Screening crystals that contain tin for a target estimated Vickers hardness

The aim is to find, among 8 crystals that contain tin, one with an estimated Vickers hardness of 8.76 GPa, within 0.30 GPa. We calculate the estimated Vickers hardness for one candidate at a time with PET-MAD-S 1.6+D3(BJ) in UPET.

Earlier calculations give the formation energy of each candidate, listed below.

```
candidate,structure,formation energy (eV/atom)
Si3Sn3N8,P-6,-0.50
GeSn2N4,P2_1/m,0.06
Si2Ge2SnC,P3m1,0.23
Ge2SnN4,P2_1/m,-0.07
Si2SnN4,Imma,-0.59
Sn3N4,P31c,0.15
Sn3N4,P6_3/m,0.15
Si4GeSnN8,Pm,-0.84
```

Among crystals that contain tin, a higher formation energy has mostly gone with a lower estimated Vickers hardness in earlier results, and the search uses that as a guide.

A first calculation for Sn3N4 (P6_3/m) gives an estimated Vickers hardness of 4.54 GPa. Too low. We move to a lower formation energy and try Ge2SnN4 (-0.07 eV/atom), which gives 8.57 GPa. That matches the target of 8.76 GPa, so the search ends here.